### Screening of films with (010) faces for ionisation energy

The task is to identify which of 13 films with (010) faces has an ionisation energy of 6.4 eV, within 0.1 eV. The ionisation energy is calculated for one candidate at a time with PBEsol in GPAW. The following table summarises the band gap of the candidates, taken from earlier calculations.

\begin{tabular}{lrrr}
\hline
candidate & crystal structure & film & band gap (eV) \\
\hline
SiGe5(010) & Imm2 & 12.0 Å, H-capped & 0.71 \\
Sb4Te3S3(010) & Cm & 4.1 Å & 1.40 \\
SiGeSn(010) & Cm & 6.2 Å, H-capped & 1.40 \\
Ge2TeS(010) & Cm & 4.0 Å & 0.82 \\
Ga4SbAs3(010) & Cm & 4.1 Å & 1.60 \\
SiGeO4(010) & P2\_1/c & 8.6 Å & 3.01 \\
Ge3Te2S(010) & Cm & 4.0 Å & 0.68 \\
SrCa3O4(010) & C2/m & 5.2 Å & 1.41 \\
Bi2Sb2Te3Se3(010) & C2/m & 4.2 Å & 1.30 \\
Pb3C3S2O7(010) & – & 8 Å, S at the surface & 2.19 \\
ScAlN2(010) & C2/m & 4.5 Å & 0.35 \\
ZnCd2Te3(010) & Imm2 & 6.7 Å & 1.52 \\
ZnGeN2(010) & Pna2\_1 & 12.8 Å & 1.61 \\
\hline
\end{tabular}

Earlier results for films with (010) faces show that those with a larger band gap mostly have a higher ionisation energy. This guides the choice of the next candidate. Starting with Sb4Te3S3(010), the calculation yields an ionisation energy of 5.1 eV. Since the result falls short of the target, the next candidate should have a larger band gap. This is Pb3C3S2O7(010) (2.19 eV), which gives 5.6 eV. To raise the result, the next crystal has a larger band gap: SiGeO4(010), at 3.01 eV. Its calculation gives 8.4 eV. Outcome: the target of 6.4 eV was not reached. Taken together with the guiding rule, the results so far place the wanted band gap between 2.19 eV and 3.01 eV. No candidate not yet tried has a value in that interval, and the search has accordingly been stopped. The closest value obtained was 5.6 eV, for Pb3C3S2O7(010).